The search covers 11 films with (100) faces. Its aim is a minimum direct gap of 1.3 eV, within 0.1 eV. Each step is one calculation with r2SCAN in the unnamed code. Earlier calculations give the mean nearest-neighbour distance of each candidate. The table lists these values.

| candidate | crystal structure | film | mean nearest-neighbour distance (Å) |
|---|---|---|---|
| GaIn4Bi3As2(100) | I-4m2 | 4.6 Å | 2.699 |
| SrCaTi2O6(100) | I-42m | 8.2 Å | 1.984 |
| CeCo2Si2(100) | I4/mmm | 3.9 Å | 2.176 |
| BaAgSeF(100) | P4/nmm | 6.5 Å | 2.585 |
| YSc2InN4(100) | I-4m2 | 11.6 Å | 2.230 |
| LaBiTeO2(100) | I4mm | 6.1 Å | 2.448 |
| Sc3GaIn2N6(100) | C2/m | 9.7 Å | 2.088 |
| Sr2ZrSnO6(100) | P4/mbm | 5.8 Å | 2.084 |
| Mg2AlAgS4(100) | I-42m | 5.7 Å | 2.274 |
| ThGeO4(100) | I4_1/amd | 10.9 Å | 1.849 |
| SrAlGaSe4(100) | P4/nbm | 15.3 Å | 2.519 |

The choice of candidate follows a rule for films with (100) faces. In earlier results, a larger mean nearest-neighbour distance mostly came with a smaller minimum direct gap.

The search starts with SrCaTi2O6(100). The result is 2.9 eV. This is above the target. The next candidate should have a larger mean nearest-neighbour distance. The choice is Mg2AlAgS4(100) (2.274 Å), which gives 2.1 eV. If the last two results are joined by a straight line, the target corresponds to a mean nearest-neighbour distance of roughly 2.564 Å. Among those not yet calculated, BaAgSeF(100) (2.585 Å) is nearest, and the result is 1.4 eV. This is the crystal sought. The search stops after three runs.